Using SIESTA with AM05, candidates among 12 films with (100) faces are calculated one by one until one has an ionisation energy of 5.81 eV, within 0.20 eV. Known band gap values for the candidates, from earlier calculations:

| candidate | crystal structure | film | band gap (eV) |
|---|---|---|---|
| TiSnO4(100) | I-4m2 | 5.8 Å | 2.1 |
| AlGa3O6(100) | – | 12 Å, Al at the surface | 2.4 |
| Cs5Sr2Sb3(100) | I4/mmm | 11.7 Å | 0.4 |
| GaIn4As4P(100) | I-4m2 | 6.3 Å | 0.4 |
| Cd2SeS(100) | Pmn2_1 | 6.4 Å | 1.8 |
| Ga2O3(100) | – | 12 Å, Ga at the surface | 2.0 |
| Zn5TeSe2S2(100) | I-4m2 | 6.1 Å | 1.7 |
| BaIF(100) | P4/nmm | 6.9 Å | 3.7 |
| ZrHfO4(100) | P2_1 | 10.1 Å | 3.3 |
| NbCuO3(100) | C2/m | 7.6 Å | 1.5 |
| SrZnNF(100) | P4/nmm | 3.7 Å | 1.2 |
| Ga3InO6(100) | – | 12 Å, In at the surface | 2.0 |

Choice of candidate uses a trend from earlier results: among films with (100) faces, those with a larger band gap mostly have a higher ionisation energy.

For ZrHfO4(100), taken first, the ionisation energy is 6.84 eV. The result is above target. Next comes AlGa3O6(100), whose band gap is smaller at 2.4 eV, and it gives 6.80 eV. To bring the value down, Cd2SeS(100) is chosen (band gap 1.8 eV, smaller). Result: 5.62 eV. This crystal fits the target, and the search ends after three runs.